The aim is to find the share of Ga replaced by Zn that brings the lattice parameter b of YScGa4N6 (Cm) to 10.080 Å, within 0.004 Å. Each run is a PBEsol calculation in VASP. For reference, the available settings are 0, 8.33, 12.5 and 25 %, and no others.

Starting at 25 %, the calculation gives 10.156 Å. A value above the target at the outermost setting leaves settings on one side only. The next, 8.33 %, yields 10.098 Å.

From the last two runs, a linear estimate gives roughly 3.2 %. The next run is at 0 %, the nearest available setting, with a result of 10.078 Å. The value is now close enough to 10.080 Å, and the search ends after three runs.